Using r2SCAN in GPAW 26.7.0, I searched for the biaxial strain in the (001) plane that gives AlIn3P4 (P-43m) a minimum direct gap of 1.546 eV, within 0.020 eV. Runs were possible only at -2.4, -1.2, 0, +1.2 and +2.4 %, so the answer is limited to these settings.

Starting at 0 %, I get 1.686 eV.

That is too high, and from one run I cannot tell which way to go, so I make a second run at +1.2 %. It gives 1.544 eV.

With this, the search is done. The result is within the tolerance, and it took two runs.

An interpolation between runs puts exactly 1.546 eV at about +1.18 %.